We have 11 crystals of two elements and want one whose Fermi velocity is 9.0 ×10⁵ m/s, give or take 0.3 ×10⁵ m/s. The Fermi velocity is calculated with PBE in VASP 6.6.1, one candidate at a time. For each candidate, the volume per atom is known from calculations done before. The values are:

| candidate | structure | volume per atom (Å³) |
|---|---|---|
| VB2 | P6/mmm | 7.8 |
| MgHg | R-3m | 22.8 |
| PbBi | CsCl type | 32.0 |
| Si3C | Fmm2 | 15.6 |
| Co2Cu | CdI2 type | 11.3 |
| FeSe | rock salt | 17.1 |
| TiH | P4_2/mmc | 10.0 |
| NaAg | Fd-3m | 21.8 |
| GePb | zinc blende | 33.4 |
| InSn | P4/mmm | 27.8 |
| AlSb | I-4m2 | 23.6 |

For crystals of two elements, past results suggest that a higher Fermi velocity usually comes with a larger volume per atom. We pick candidates with that in mind.

First up is MgHg, with a Fermi velocity of 10.8 ×10⁵ m/s. The result is above the target, so the next pick has a smaller volume per atom. That is FeSe, with 17.1 Å³, and it gives 2.4 ×10⁵ m/s. A linear estimate from the last two results points to a volume per atom near 21.6 Å³. The nearest remaining candidate is NaAg (21.8 Å³), which gives 9.1 ×10⁵ m/s. This is the one we were looking for, found after three runs.